Screening films with (100) faces that contain oxygen for ionisation energy

To find which of 9 films with (100) faces that contain oxygen has an ionisation energy of 4.624 eV within 0.100 eV, candidates are calculated singly with PBEsol in VASP. The table lists the mean nearest-neighbour distance of each candidate from earlier calculations.

| candidate | crystal structure | film | mean nearest-neighbour distance (Å) |
|---|---|---|---|
| HfO2(100) | P4_2/nmc | 5.4 Å | 2.06 |
| SnO2(100) | rutile | 7.2 Å | 2.03 |
| SnSiO4(100) | P-42_1m | 4.5 Å | 1.70 |
| HfCdAs2O8(100) | I-4m2 | 6.9 Å | 1.79 |
| Zr3Hf2O10(100) | – | 9 Å, Hf at the surface | 2.05 |
| TiGeO4(100) | Pmn2_1 | 8.7 Å | 1.80 |
| Zn2AgBO4(100) | I-42m | 4.7 Å | 1.70 |
| ErTaO4(100) | I-4m2 | 4.0 Å | 1.95 |
| CdO(100) | P4_2/mnm | 12.2 Å | 2.13 |

Among films with (100) faces that contain oxygen, a larger mean nearest-neighbour distance has mostly gone with a lower ionisation energy in earlier results. The search uses this to pick the next candidate. For TiGeO4(100), the first candidate, the ionisation energy comes out as 6.483 eV. This is too high, so a crystal with a larger mean nearest-neighbour distance is next: HfO2(100), at 2.06 Å. It gives 4.653 eV. The search ends with this crystal, which meets the target of 4.624 eV after two runs.